Which of 11 crystals that contain zinc has a minimum direct gap of 1.547 eV, within 0.100 eV? Candidates were calculated one at a time with r2SCAN in GPAW.

Values of the formation energy from earlier calculations are given below for all candidates.

```
candidate   structure  formation energy (eV/atom)
Na2MgZnAs2      P-4m2                       −0.68
Zn3CdSe3S         R3m                       −0.84
Zn5SeS4          Imm2                       −0.97
HfZn4SiO8         I-4                       −2.25
ZnSn2O3          C2/m                       −1.34
LuZnCuAs2        P3m1                       −0.76
ZnHgSe2          P3m1                       −0.53
RbZn2BO3F2        R32                       −2.35
ZnGeO2           Cmmm                       −1.00
ZnAg2SnS4        Ama2                       −0.48
ZnCdHgTe3        Imm2                       −0.44
```

The candidates were ordered using earlier results for crystals that contain zinc: in those, a higher formation energy mostly meant a smaller minimum direct gap.

1. For HfZn4SiO8, the first candidate, the minimum direct gap came out as 3.119 eV.
2. Too high, so the search moved to a higher formation energy, choosing ZnSn2O3 at −1.34 eV/atom. It gave 1.984 eV.
3. By a straight line through the last two points, the target lay at a formation energy of about −0.99 eV/atom. Among the remaining candidates ZnGeO2 was nearest (−1.00 eV/atom) and gave 1.055 eV.

Across three runs, the best result was 1.984 eV, obtained for ZnSn2O3. The results and the rule guiding the search indicated that the wanted crystal should have a formation energy between −1.34 eV/atom and −1.00 eV/atom. Since no untried candidate lay in that range, the search was ended there.